### Crystals that contain nickel: matching a target maximum zone-centre phonon frequency without LO shift

Which of 11 crystals that contain nickel has a maximum zone-centre phonon frequency without LO shift of 261 cm⁻¹, within 8 cm⁻¹? Each candidate is calculated in turn. The calculations use PET-OMat-S in UPET 0.3.1.

Known values of the mean atomic mass for the candidates are these.

| candidate | structure | mean atomic mass (u) |
|---|---|---|
| Co2NiPtSi8 | R3m | 50 |
| SmNi2Si3 | P6/mmm | 59 |
| Ni2Ru2SiGe | P3m1 | 70 |
| Co2Ni2Pt | R3m | 86 |
| Fe2Co2NiPd3 | P2/m | 76 |
| Fe4Ni | I4/m | 56 |
| NiPdBiSb | P3m1 | 124 |
| NiRu3Si8 | Pm-3m | 49 |
| In2NiCu2Ag3 | Amm2 | 92 |
| Cr5NiTe6 | P-3m1 | 90 |
| Al3Ni2Ag | P2/m | 51 |

Among crystals that contain nickel, a higher mean atomic mass mostly goes with a lower maximum zone-centre phonon frequency without LO shift. Earlier results show this. The choice of candidate follows from it. The opening candidate is In2NiCu2Ag3, with a result of 189 cm⁻¹. The result is below the target. So a crystal with a lower mean atomic mass comes next: Ni2Ru2SiGe, at 70 u. It yields 276 cm⁻¹. A straight line through the last two results puts the target at a mean atomic mass of about 74 u. Of the remaining candidates, Fe2Co2NiPd3 comes nearest, at 76 u. It gives 267 cm⁻¹. It matches the target of 261 cm⁻¹. The search stops after three runs.